**Identifying a crystal with a specified density among crystals that contain carbon**

We sought the crystal among 12 crystals that contain carbon whose density is 13.580 g/cm³, within 0.300 g/cm³. The density was calculated for one candidate at a time with PBEsol in GPAW 26.7.0.

The candidates and their known mean atomic mass are listed below.

<table>
<tr><th>candidate</th><th>structure</th><th>mean atomic mass (u)</th></tr>
<tr><td>Si3PbC4</td><td>Amm2</td><td>42.44</td></tr>
<tr><td>MoSnPbC</td><td>Pmm2</td><td>108.47</td></tr>
<tr><td>Si5Ge5C2</td><td>Pm</td><td>43.97</td></tr>
<tr><td>NbWCN</td><td>P3m1</td><td>75.69</td></tr>
<tr><td>HfSi2CO8</td><td>P3</td><td>31.22</td></tr>
<tr><td>Si4Ge3C</td><td>Pm</td><td>42.78</td></tr>
<tr><td>Hf2TlC</td><td>P6_3/mmc</td><td>143.34</td></tr>
<tr><td>SiC</td><td>P6_3mc</td><td>20.05</td></tr>
<tr><td>Ti2W3CN4</td><td>P3m1</td><td>71.53</td></tr>
<tr><td>Si3Ge2C</td><td>Cm</td><td>40.25</td></tr>
<tr><td>V2C</td><td>CdI2 type</td><td>37.96</td></tr>
<tr><td>Ge5C</td><td>P3m1</td><td>62.53</td></tr>
</table>

Among crystals that contain carbon, a higher mean atomic mass mostly goes with a higher density, according to earlier results. We use this to guide the search.

For the first candidate, Ge5C, the density came out as 5.396 g/cm³. With the result below the target, we turned to Hf2TlC, whose mean atomic mass of 143.34 u is higher. It yielded 13.672 g/cm³. It is therefore the crystal that was looked for. The search required two runs.